Among 12 films that contain selenium, we look for one with an electron affinity of 4.132 eV, within 0.040 eV. The electron affinity is calculated with r2SCAN in GPAW for one candidate after another.

Earlier calculations give the following values of band gap for the candidates.

| candidate | crystal structure | film | band gap (eV) |
|---|---|---|---|
| Cd2SeS(100) | Pmn2_1 | 6.3 Å | 1.998 |
| MgPbTeSe(11-20) | R3m | 4.3 Å | 2.283 |
| Zn2TeSe(11-20) | R3m | 6.2 Å | 2.120 |
| Na2Se(110) | antifluorite | 14.5 Å | 2.536 |
| ZnBeCdSe3(11-20) | P3m1 | 7.9 Å | 2.429 |
| Mg5Te3Se2(100) | C2/m | 18.3 Å | 1.726 |
| ZrSe2(100) | Pca2_1 | 6.7 Å | 1.119 |
| Pb2SeS(100) | P4/nmm | 8.6 Å | 1.405 |
| Ag3PSe4(100) | Pmn2_1 | 3.9 Å | 1.522 |
| Ge6TeSe5(010) | Cm | 11.9 Å | 1.004 |
| TlSe(101) | I4/mcm | 8.1 Å | 1.157 |
| Pb3Se2S(11-20) | P-3m1 | 4.3 Å | 1.877 |

Among films that contain selenium, a larger band gap has mostly gone together with a smaller electron affinity in earlier results, and this guides our choice.

The first candidate is Mg5Te3Se2(100), and its electron affinity comes out as 3.645 eV. The value lies below the target. Moving to a smaller band gap, we calculate TlSe(101), whose band gap is 1.157 eV, and get 4.036 eV. The last two results, joined by a straight line, reach the target at a band gap of roughly 1.017 eV. Ge6TeSe5(010), with 1.004 eV, is the nearest candidate left, and its result is 4.136 eV. The search is finished, since this crystal comes close enough to 4.132 eV. It took three runs.